Screening crystals of space group I4/mmm by their elastic constant C11

The task is to find, among 11 crystals of space group I4/mmm, a crystal whose elastic constant C11 is 208.83 GPa, allowing a deviation of 20.00 GPa. We calculate the candidates one after another with PBEsol in VASP.

Before we begin, it is helpful to see the formation energy of each candidate. The values in the table come from earlier calculations.

| candidate | formation energy (eV/atom) |
|---|---|
| Ru2Ge3 | −0.0960 |
| NbAs2 | −0.4664 |
| Zr3C2N | −1.3131 |
| Zr2TiC3 | −0.8545 |
| NbNi2Si2 | −0.6584 |
| Zr2TiN3 | −1.9093 |
| CaRu2P2 | −0.9747 |
| NbP2 | −0.7138 |
| BaAl4 | −0.2369 |
| Zr2HfN3 | −1.9758 |
| Ag3Cl2F | −0.5688 |

It helps to know a trend seen in earlier results for crystals of space group I4/mmm: a higher formation energy usually comes with a lower elastic constant C11. We rely on this trend when picking candidates. The first candidate is Zr2HfN3, with a calculated elastic constant C11 of 486.13 GPa. This is too high, so we next choose a crystal with a higher formation energy: Zr2TiC3, whose formation energy is −0.8545 eV/atom. It gives 464.04 GPa. Because this is too high, the next run is for Ru2Ge3, a crystal with a higher formation energy (−0.0960 eV/atom). It yields 197.51 GPa. Its value matches the target of 208.83 GPa within the tolerance, so this crystal is the one we sought.